We looked for the biaxial strain in the (0001) plane at which the volume per atom of W2MoN3 (P-6m2) comes to 10.27 Å³, allowing a tolerance of 0.03 Å³. Each run used PBEsol in the unnamed code. Calculations are available only at the following settings: -2, -1, 0, +1 and +2 %.

Starting from 0 %, the first result is 10.03 Å³. The value so far is too low. Since stretching a crystal usually gives it more volume, the next setting to try is +2 %, which gives 10.29 Å³. The search is finished: the result lies within the tolerance, reached in two runs.